## Screening crystals that contain chromium by Debye temperature

Which of 13 crystals that contain chromium has a Debye temperature of 715.01 K, within 20.00 K? I worked through them one at a time with MACE-MPA-0 calculations in MACE 0.3.16. For each candidate, the mean nearest-neighbour distance is known from earlier calculations and is shown below.

```
candidate            mean nearest-neighbour distance (Å)
TiCr2WC2 (P4mm)                                     1.97
CrMo3C2N2 (P-3m1)                                   2.12
HfNbCrN3 (P3m1)                                     2.14
ScCrAu2O4 (P-3m1)                                   2.08
Cr2MoSi (Ama2)                                      2.37
Ta2NbV2CrC4 (Pm)                                    2.07
Cr2FeTe4 (spinel)                                   2.65
ZrCr2 (cubic Laves)                                 2.68
CrFeB8 (P2/m)                                       1.78
ZrTiCrN3 (Imm2)                                     2.09
Cr2AlWN4 (P3m1)                                     2.05
CrMo3N4 (P-3m1)                                     2.13
NaCrS2 (R-3m)                                       2.55
```

In earlier results for crystals that contain chromium, the ones with a larger mean nearest-neighbour distance mostly had a lower Debye temperature, which is what I used here.

I began with ScCrAu2O4. Its Debye temperature comes out at 326.74 K. The value is too low, so TiCr2WC2 is tried next for its smaller mean nearest-neighbour distance of 1.97 Å. It gives 592.68 K. To bring the value up, CrFeB8 is chosen for its smaller mean nearest-neighbour distance (1.78 Å). Result: 1143.84 K. So the search ends without a result this time. Given what I've computed and the rule I followed, a mean nearest-neighbour distance between 1.78 Å and 1.97 Å is what I'd need, but there's no untried candidate left in that range. The value that came closest was that of TiCr2WC2, 592.68 K, and that was after three runs.